The question is which biaxial strain in the (010) plane gives CdSn5S6 (Pm) a volume per atom of 24.2 Å³, with a tolerance of 0.1 Å³. r2SCAN+rVV10 calculations in the unnamed plane-wave code settle it. Only the settings -1.5, -0.75, 0, +0.75 and +1.5 % are available for calculation, and no values in between can be run.

At 0 %, the first calculation gives 23.7 Å³. It is known that stretching a crystal usually gives it more volume. Because the current value is too low, the next run used +0.75 % and obtained 23.9 Å³.

The last two runs, joined by a straight line, point to about +1.88 %. At +1.5 %, the nearest available setting, the result is 24.2 Å³. This is within the tolerance. The search is complete after three runs.